Runs with PBEsol in VASP 6.6.1 were used to locate the pressure at which the lattice parameter c of NiAs (NiAs type) equals 4.8963 Å to within 0.0040 Å. The set of possible settings is fixed: 0, 2.5, 5, 7.5 and 10 GPa.

At 0 GPa, the first calculation gives 4.9457 Å. So far the value is too high. The next setting follows from the fact that pressure usually shortens the lattice parameters, which points to 5 GPa. Its result is 4.8983 Å. That result is within the tolerance of the target, which ends the search.